### Which of the crystals of the CsCl type reaches the wanted maximum zone-centre phonon frequency without LO shift

We searched 9 crystals of the CsCl type for one with a maximum zone-centre phonon frequency without LO shift of 300.2 cm⁻¹, to within 6.0 cm⁻¹. Candidates were calculated one after the other with r2SCAN in VASP.

Below, the candidates are listed together with their bulk modulus from earlier calculations.

```
candidate  bulk modulus (GPa)
AlPt                   206.51
YIr                    139.98
InPd                   132.99
MgAg                    71.41
VMo                    238.54
YCu                     75.03
AlIr                   254.04
FeCo                   199.43
HfCo                   153.69
```

Earlier results for crystals of the CsCl type show that those with a higher bulk modulus mostly have a higher maximum zone-centre phonon frequency without LO shift. We use this to guide the choice of candidates.

The first candidate is YIr, whose maximum zone-centre phonon frequency without LO shift comes out as 149.0 cm⁻¹.

The value lies below the target. A crystal with a higher bulk modulus is therefore next: AlIr, whose bulk modulus is 254.04 GPa. It gives 296.6 cm⁻¹.

This crystal therefore meets the requirement, and no further candidates need to be calculated.